### Search over pressure for a wanted density of CdSiAsCl (P3m1)

Here the pressure is varied until the calculated density of CdSiAsCl (P3m1) lies within 0.030 g/cm³ of 4.086 g/cm³. All runs use rev-vdW-DF2 in VASP 6.6.1. Runs are possible only at the following settings: 0, 2, 4 and 6 GPa.

At 4 GPa, the starting point, the result is 4.446 g/cm³. It is known that pressure raises the density. With the value so far too high, the workflow continues on the side this indicates and calculates 2 GPa, which yields 4.271 g/cm³. A linear estimate based on the last two runs gives about -0.1 GPa, and the run at the nearest available setting, 0 GPa, results in 4.067 g/cm³. With this, the target of 4.086 g/cm³ is met within the tolerance, and no further runs are needed.